Calculations with PBEsol in VASP 6.6.1 are used to determine the strain along [001] under uniaxial stress at which ZrTi2SnO8 (I-4) has a transverse strain of -0.26 %, within 0.05 %. Calculations are available only at -2.4, -1.2, +1.2 and +2.4 %, so the question can be answered only for these settings.

At +2.4 %, the initial calculation yields -0.45 %.

Given that a crystal that is stretched in one direction usually shrinks across it, and that the present value is too low, the setting +1.2 % follows. Its result is -0.23 %.

In total two runs were needed, as this result falls within the tolerance.